Calculations with SevenNet-0 in SevenNet are used to determine the strain along [001] under uniaxial stress at which MgZn5O6 (C222) has a uniaxial stress of -1.4 GPa, within 0.2 GPa. Calculations are available only at -3, -1.5, +1.5 and +3 %, so the question can be answered only for these settings.

For the first run, at +1.5 %, the value obtained is 0.8 GPa.
Given that more stretching needs more tensile stress, and that the present value is too high, the setting -1.5 % follows. Its result is -0.7 GPa.
According to a linear estimate from the last two runs, the target lies at about -2.9 %. A run at the nearest available setting, -3 %, gives -1.4 GPa.
The result is close enough to the target value of -1.4 GPa, so the search ends after three runs.